At what biaxial strain in the (100) plane does Ba2ZrNbO6 (P4/mmm) have a mean nearest-neighbour distance of 2.2027 Å, within 0.0040 Å? Calculations with SevenNet-0 in SevenNet 0.13.0 answer this. The data cover the settings -4.5, -3, -1.5 and 0 % and no others.

A first calculation at -1.5 % returns 2.2366 Å.

At this point the value is too high. From physics, stretching a crystal usually moves its atoms apart, so -3 % comes next, with a result of 2.2149 Å.

A straight line through the last two runs reaches the target at about -3.8 %. The nearest available setting is -4.5 %, which gives 2.1934 Å.

Between -4.5 % and -3 %, which are neighbours among the available settings, the result passes through 2.2027 Å, yet neither run lands within the tolerance. The search ends with -4.5 % as the closest, at 2.1934 Å. Interpolating linearly gives about -3.9 %.